The mean nearest-neighbour distance of TiWCN (R3m) depends on the pressure. We look for the pressure that gives 2.1160 Å, within 0.0010 Å. For this we run MS2 calculations in VASP. Only a fixed set of settings is available. These are 0, 3, 6 and 12 GPa.

A first run at 0 GPa gives 2.1220 Å. So far the result is too high. Since pressure usually brings the atoms closer together, we move to 3 GPa. The result is 2.1154 Å. The value lies within the tolerance. We stop after two runs.